### Locating a target estimated Vickers hardness among crystals that contain phosphorus

This search covers 10 crystals that contain phosphorus, and the aim is an estimated Vickers hardness of 5.47 GPa within 0.10 GPa. Candidates are calculated one by one with MACE-MPA-0 in MACE. The table below lists the formation energy for each candidate, taken from earlier calculations.

\begin{tabular}{lrr}
\hline
candidate & structure & formation energy (eV/atom) \\
\hline
In4As3P & I-42m & -0.25 \\
Al3AsP2 & Imm2 & -0.58 \\
Ga5As4P & I-4m2 & -0.36 \\
In6As5P & Pm & -0.24 \\
In3AsP2 & I-4m2 & -0.24 \\
AlP & wurtzite & -0.63 \\
Ga3SbP2 & P3m1 & -0.28 \\
Al2Ga2Sb3P & P-4m2 & -0.20 \\
In3SbP2 & P3m1 & -0.15 \\
AlGa3InBP6 & P1 & -0.30 \\
\hline
\end{tabular}

Earlier results for crystals that contain phosphorus show that those with a higher formation energy mostly have a lower estimated Vickers hardness, and this guides the choice. The search opens with In3AsP2, which gives 3.95 GPa. Too low. Next comes Ga5As4P, whose formation energy is lower, at −0.36 eV/atom, and its result is 5.52 GPa. Its value matches the target of 5.47 GPa within the tolerance, so the search ends here.